The objective was a density of states near the Fermi level of 0.952 states/eV per atom (tolerance 0.020 states/eV per atom) for TaWMo (Fmm2), adjusted through the thickness of a film with (010) faces. Runs were done in CP2K 2026.2 with PBE. The available runs covered 4.6, 6.9, 9.2 and 11.5 Å, and nothing in between or beyond.

A first calculation at 11.5 Å returned 0.717 states/eV per atom. The search started from an end setting, where the value was found to be too low. This left settings on one side only. 6.9 Å followed and yielded 0.963 states/eV per atom. That value lay within the tolerance, and the search was closed.